Crystals of space group Pm: locating a crystal with a prescribed Young's modulus

From 8 crystals of space group Pm, a crystal with a Young's modulus of 126.40 GPa, within 2.00 GPa, was sought. Each candidate was calculated individually with SevenNet-l3i5+D3(BJ) in SevenNet 0.13.0.

The table below gives the formation energy for each candidate, as obtained in previous calculations.

\begin{tabular}{lr}
\hline
candidate & formation energy (eV/atom) \\
\hline
BiSb3Te2Se4 & -0.239 \\
Bi4Te2Se3S & -0.326 \\
Lu3YO6 & -3.681 \\
In8Te3Se3S2 & -0.424 \\
In4Se3S & -0.515 \\
WMo3Te2Se4S2 & -0.609 \\
WMo3S8 & -1.005 \\
ScTaS6 & -1.134 \\
\hline
\end{tabular}

Candidates were selected using the trend found earlier for crystals of space group Pm: a higher formation energy mostly came with a lower Young's modulus.

Starting with ScTaS6, we obtained 60.91 GPa.

The value was below the target. A crystal with a lower formation energy, Lu3YO6 at -3.681 eV/atom, was calculated next and yielded 127.79 GPa.

This value agreed with the target of 126.40 GPa within the tolerance, and the crystal was taken as the one sought.